The bulk modulus of crystals of space group C2/m that contain carbon and the search for a target value

The search is among 16 crystals of space group C2/m that contain carbon. The target is a bulk modulus of 223.34 GPa, within 6.00 GPa. Calculations are made singly, with PET-OMAD-S in UPET. The volume per atom of each candidate is known from earlier calculations. The values are listed below.

```json
[
  {"candidate": "Ti6CN5", "volume per atom (Å³)": 9.374},
  {"candidate": "TiTa2W2C5", "volume per atom (Å³)": 10.463},
  {"candidate": "Mg2HgC3N6", "volume per atom (Å³)": 11.740},
  {"candidate": "Zr6CN5", "volume per atom (Å³)": 11.943},
  {"candidate": "HfTaC2", "volume per atom (Å³)": 11.504},
  {"candidate": "Ta2NbW2C5", "volume per atom (Å³)": 10.696},
  {"candidate": "Ta4MoC5", "volume per atom (Å³)": 10.812},
  {"candidate": "Zr6C5", "volume per atom (Å³)": 13.993},
  {"candidate": "Nb4W2C3", "volume per atom (Å³)": 13.269},
  {"candidate": "HfTa4C5", "volume per atom (Å³)": 11.154},
  {"candidate": "Nb8CN7", "volume per atom (Å³)": 10.496},
  {"candidate": "Hf3CN2", "volume per atom (Å³)": 11.659},
  {"candidate": "Ta3Nb2C5", "volume per atom (Å³)": 10.981},
  {"candidate": "Hf6CN5", "volume per atom (Å³)": 11.508},
  {"candidate": "Zr3CN2", "volume per atom (Å³)": 12.101},
  {"candidate": "ZrTiW2C4", "volume per atom (Å³)": 10.688}
]
```

It has been found for crystals of space group C2/m that contain carbon that, where the volume per atom is larger, the bulk modulus is mostly lower. This guides the search.

The first candidate is Zr3CN2. Its bulk modulus comes out as 231.98 GPa.

The value is too high. The next candidate, Nb4W2C3, has a larger volume per atom (13.269 Å³). For it, 227.07 GPa is obtained.

This crystal meets the requirement. The search is finished after two runs.